The question in this section is which of 12 crystals that contain fluorine has a minimum direct gap of 6.24 eV, to within 0.20 eV. The minimum direct gap was calculated one candidate at a time with r2SCAN in VASP. All structures had first been relaxed with PBEsol, and these relaxed structures were then used for the calculations.

The table below gives the mean atomic mass of every candidate, which was known beforehand.

```
candidate  structure  mean atomic mass (u)
SrPbF4        P4/mmm                    62
KAl2TlF8        Cmmm                    37
CaClF         P4/nmm                    32
K2S2ClO4F         Pm                    26
Ba2IClF2        P4mm                    79
Na3ScF6       P2_1/c                    23
K2YTe2F         Cmmm                    74
Ca2SbF        P4/mmm                    55
Na2LiScF6      Fm-3m                    21
CsNaSnF6        P3m1                    43
CdF2          rutile                    50
MgZnF4          Cmmm                    28
```

Previous results indicate that, for crystals that contain fluorine, those with a higher mean atomic mass tend to have a smaller minimum direct gap. I used this to select the candidates.

For the first candidate, K2YTe2F, the minimum direct gap is 1.80 eV. The result falls short of the target, so KAl2TlF8 was chosen for its lower mean atomic mass (37 u). It gives 6.48 eV. The last two results give a linear estimate of about 39 u for the mean atomic mass. Among those left, CsNaSnF6 comes nearest at 43 u, and its result is 6.18 eV. Since this is within the tolerance, the search ended here with the crystal that was being looked for, having needed three runs.